## Identifying a crystal with a required minimum direct gap among crystals with the cubic perovskite structure

We sought, among 14 crystals with the cubic perovskite structure, a crystal with a minimum direct gap of 3.824 eV, within 0.200 eV. The minimum direct gap was calculated for one candidate at a time with WC in SIESTA 5.4.2. The following table lists, for each candidate, the mean nearest-neighbour distance established in earlier calculations.

| candidate | mean nearest-neighbour distance (Å) |
|---|---|
| CsCaF3 | 2.4192 |
| KSnI3 | 3.3455 |
| CsPbF3 | 2.6198 |
| CsHgF3 | 2.4533 |
| CsSnBr3 | 3.1191 |
| PbTiO3 | 2.1287 |
| CaSiO3 | 1.9417 |
| CaTiO3 | 2.0813 |
| BaZrS3 | 2.6937 |
| CsSnCl3 | 2.9833 |
| LaAlO3 | 2.0483 |
| LiMgF3 | 2.1084 |
| CsSnF3 | 2.5413 |
| CaHfO3 | 2.2025 |

Previous results for crystals with the cubic perovskite structure show a general tendency for the minimum direct gap to be smaller when the mean nearest-neighbour distance is larger, and candidates were chosen with this in mind.

Starting with CsHgF3, the calculated minimum direct gap is 3.045 eV.

Since the result is too low, a candidate with a smaller mean nearest-neighbour distance was selected, namely CaHfO3 (2.2025 Å), which gives 3.925 eV.

Its value matches the target of 3.824 eV within the tolerance, so this is the crystal being looked for.